# Selecting crystals that contain magnesium by mean nearest-neighbour distance

The search looks among 10 crystals that contain magnesium for one with a mean nearest-neighbour distance of 2.687 Å ± 0.030 Å. Candidates are calculated one by one with PET-OMAD-S in UPET 0.3.1. The mean atomic mass of each candidate is known in advance:

\begin{tabular}{lrr}
\hline
candidate & structure & mean atomic mass (u) \\
\hline
MgZn2HgS4 & Pm & 60.5 \\
Y3Mg3Ag2Au & Amm2 & 83.6 \\
MgZn2Cu & P4/mmm & 54.7 \\
Ca2MgCd3Sb4 & Cm & 92.9 \\
CsMgF3 & cubic perovskite & 42.8 \\
Mg5Ge3H & I4/mcm & 37.8 \\
Mg2Sb & I4/mmm & 56.8 \\
MgGeAs2 & P3m1 & 61.7 \\
Mg3AsP & Cmme & 35.8 \\
MgGe2SnN4 & Cm & 43.0 \\
\hline
\end{tabular}

Earlier results show a trend for crystals that contain magnesium. Those whose mean atomic mass is higher mostly have a larger mean nearest-neighbour distance, and this guides the selection.

The search begins with Mg5Ge3H, which gives 2.333 Å. Below target, so the search moves to MgGeAs2, with a higher mean atomic mass (61.7 u), and obtains 2.451 Å. That is too low, so a crystal with a higher mean atomic mass comes next: Y3Mg3Ag2Au, with a mean atomic mass of 83.6 u. It gives 2.865 Å. No untried candidate has a mean atomic mass between 61.7 u and 83.6 u, the range that the results and the search rule point to. The search therefore ends without a result after three runs. The closest computed value was Y3Mg3Ag2Au's, 2.865 Å.